### Finding a target phonon-limited resistivity at 300 K among crystals of two elements

Question for this entry: which of the 12 crystals of two elements reaches a phonon-limited resistivity at 300 K of 8.0 μΩ cm (within 1.0 μΩ cm)? Each candidate gets its own r2SCAN calculation in the unnamed plane-wave code.

The Drude plasma energy for every candidate is known from previous runs. Here they are:

```
candidate     structure  Drude plasma energy (eV)
AlRh          CsCl type                      4.98
YIr2        cubic Laves                      2.55
ZrSi2              Cmcm                      3.75
Hf4O              Pm-3m                      4.58
Cu3Pd        Cu3Au type                      7.20
Hf3N2              R-3m                      3.62
Ga2Au      antifluorite                      7.72
ZrS           NiAs type                      3.71
AlCu5             P-62m                      8.02
TiAl               Pmma                      3.69
NiSb          NiAs type                      6.42
VW                Fd-3m                      7.30
```

Previous results for crystals of two elements link a higher Drude plasma energy with a lower phonon-limited resistivity at 300 K in most cases, and I choose the next candidate with that in mind.

I started with TiAl and got 29.7 μΩ cm.

Too high. I moved to NiSb, whose Drude plasma energy is higher (6.42 eV), and got 8.4 μΩ cm.

Close enough to 8.0 μΩ cm. This is the one.